# Worked example: finding the strain along [1-100] under uniaxial stress at which BN (P-6m2) reaches a chosen volume per atom

In this exercise we ask at which strain along [1-100] under uniaxial stress the volume per atom of BN (P-6m2) reaches 9.01 Å³, within 0.01 Å³. We answer it with rev-vdW-DF2 calculations in VASP 6.6.1. The available settings are limited to 0, +1, +2 and +3 %.

Run one is at 0 % and yields 8.84 Å³. The current value is too low, and stretching a crystal usually gives it more volume. Both together point to +1 % as the next setting. Running it gives 8.91 Å³. Drawing a straight line through the last two points, we expect the target near +2.4 %. We run the closest setting, +2 %, and get 8.98 Å³. The last step went the right way but not far enough, so we go further to +3 %. This gives 9.05 Å³. The target of 9.01 Å³ lies between the results for +2 % and +3 %, which are neighbours among the available settings, but neither result is within the tolerance. The closest is +2 %, with 8.98 Å³. A straight line between the two results would reach the target at about +2.4 %.